Target: a mean nearest-neighbour distance of 2.048 Å, within 0.030 Å. Candidates: 10 crystals that contain zinc. Method: SevenNet-0+D3(BJ) in SevenNet 0.13.0, one candidate per run.

The following table gives the mean atomic mass of each candidate, known before the search.

| candidate | mean atomic mass (u) |
|---|---|
| MgSc4ZnO8 (F-43m) | 28.39 |
| Ba3ZnN2O (P4/mmm) | 74.48 |
| Zn2GeSnO6 (C2/m) | 41.81 |
| ZnCdTe2 (R3m) | 108.25 |
| LaZnPO (P4/nmm) | 62.82 |
| ZnBe3SeO3 (Pm) | 27.42 |
| ZnGeO3 (R-3) | 37.20 |
| ZnIn2Se4 (I-42m) | 87.27 |
| Mg2ZnCd2HgO6 (Cm) | 52.95 |
| ZnHg2Te2Se (I-4m2) | 133.46 |

The choice of the next candidate follows a trend from earlier results for crystals that contain zinc: where the mean atomic mass is higher, the mean nearest-neighbour distance is mostly larger as well.

The calculation for ZnHg2Te2Se comes first and yields 2.669 Å.

Above target, so the next candidate is LaZnPO, with a lower mean atomic mass of 62.82 u. It gives 2.426 Å.

The result exceeds the target. Next comes ZnBe3SeO3, whose mean atomic mass is lower at 27.42 u. Result: 1.735 Å.

A straight line through the last two results puts the target at a mean atomic mass of about 43.46 u. Of the remaining candidates, Zn2GeSnO6 comes nearest (41.81 u) and gives 1.930 Å.

A straight line through the two latest results gives a mean atomic mass of about 50.52 u. Mg2ZnCd2HgO6 comes nearest with 52.95 u, and its result is 2.039 Å.

With this result inside the tolerance, the crystal is identified and the search is complete after five runs.